Task: find the biaxial strain in the (001) plane at which the strain normal to the plane of SiGeO4 (I4_1md) reaches 1.919 %, within 0.200 %. Calculations use r2SCAN in the unnamed code. The available settings are limited to -3, -1.5, +1.5 and +3 %, and no runs are possible in between.

A first run at +1.5 % gives a value of -0.786 %. Status: the value is too low. It is known that a crystal that is stretched in a plane usually gets thinner across it. Setting -3 % lies on the side this indicates, and its result is 1.873 %. This is within tolerance of the target, and the search ends.